We search 17 crystals that contain bismuth for a mean nearest-neighbour distance of 2.9294 Å, within 0.0400 Å, running PET-OMat-S in UPET for one candidate at a time. The mean atomic mass of each candidate is already known and listed below:

```
candidate   structure  mean atomic mass (u)
K2BiSbTe4        C2/m                 114.9
AlIn3BiAs3        R3m                 100.6
AgBiSe2      I4_1/amd                 118.7
Sc2TlBi3        P-6m2                 153.5
SiBi7           Pm-3m                 186.4
Ba2ScBiO6      P4/mmm                  62.5
Bi2Se3           R-3m                 131.0
AuSnBi           P3m1                 174.9
AlBiO3       P6_3/mmc                  56.8
ScBiO3           R-3c                  60.4
LaFeBiO        P4/nmm                 104.9
Cu2AgBi         F-43m                 111.0
AlGaBiP          P3m1                  84.2
In5Bi3         I4/mcm                 150.1
Pt2Bi3       P6_3/mmc                 203.4
Nb2BiSbS4       P-3m1                  80.6
IrBi2          P2_1/c                 203.4
```

Earlier results for crystals that contain bismuth show that those with a higher mean atomic mass mostly have a larger mean nearest-neighbour distance. We use this to guide the choice.

1. The calculation for Cu2AgBi, our first candidate, gives a mean nearest-neighbour distance of 2.8676 Å.
2. Because the result is too low, AgBiSe2 is calculated next. Its mean atomic mass of 118.7 u is higher, and it yields 2.9202 Å.

That matches the target within the tolerance. This crystal is the one we were looking for.